The question is at which biaxial strain in the (010) plane the band gap of CaSO4 (Cmcm) comes to 6.154 eV, within 0.020 eV. It was answered by calculations with PBEsol using VASP 6.6.1. Runs are restricted to the settings -4.5, -3, -1.5 and 0 %.

A first run was made at 0 % and gave 6.058 eV.

Since the first run, at the outermost setting, gave too low a value, only one direction was left open. Accordingly, -3 % was examined next, and 6.272 eV was obtained.

By a linear estimate, the target is reached at about -1.3 %. The run at the nearest setting, -1.5 %, yielded 6.165 eV.

The value agrees with the target of 6.154 eV within the tolerance, and the search was therefore stopped after three runs.